Goal: find which of 12 silver-doped crystals has a change in volume per atom of 4.352 %, within 0.200 %. The change in volume per atom is calculated for one candidate at a time with PET-OMat-S in UPET.

Earlier calculations give the distance to the site's neighbours of every candidate:

```
candidate,crystal structure,defect,mean distance to neighbours (Å)
Si3GeO8,C2/m,"Ag-doped, cell of 36 atoms",2.022
PdPt3Si2,C222,"Ag-doped, cell of 24 atoms",2.750
CuBC4N4,P-43m,"Ag-doped, cell of 40 atoms",2.228
LaAu2Si2,I4/mmm,"Ag-doped, cell of 25 atoms",2.628
Ge2Sn4Te5Se,P3m1,"Ag-doped, cell of 36 atoms",3.130
BaSi2,Pnma,"Ag-doped, cell of 24 atoms",2.662
Ni,fcc,"Ag-doped, cell of 27 atoms",2.548
Au2P3,C2/m,"Ag-doped, cell of 30 atoms",2.421
ZnTe,zinc blende,"Ag-doped, cell of 32 atoms",2.773
ZnSiO3,R-3,"Ag-doped, cell of 40 atoms",2.172
ZnO,zinc blende,"Ag-doped, cell of 32 atoms",2.269
ZnCdO2,P3m1,"Ag-doped, cell of 36 atoms",2.267
```

The choice follows earlier results for silver-doped crystals: those with a larger distance to the site's neighbours mostly have a smaller change in volume per atom.

The first candidate is Ag-doped Ge2Sn4Te5Se. Its change in volume per atom comes out as −1.835 %. To raise the result, the next crystal has a smaller distance to the site's neighbours: Ag-doped ZnSiO3, at 2.172 Å. Its calculation gives 2.428 %. That is below the target, so the next candidate should have a smaller distance to the site's neighbours: Ag-doped Si3GeO8, whose distance to the site's neighbours is 2.022 Å. It gives 4.452 %. This is the crystal sought, and the search ends.